### Thickness of a film with (110) faces as a control parameter for the band gap of Cs2PtBr6 (Fm-3m)

The question addressed here is the thickness of a film with (110) faces needed for the band gap of Cs2PtBr6 (Fm-3m) to reach 2.103 eV within 0.030 eV. It is answered by r2SCAN calculations run in GPAW 26.7.0. Calculations are available only at 3.8, 7.5, 11.3 and 15 Å.

The initial run is made at 7.5 Å and gives 1.881 eV. The result lies below the target. To find out which way to move, a second run is made at 3.8 Å, giving 2.088 eV. This lies within the tolerance, and the search ends after two runs.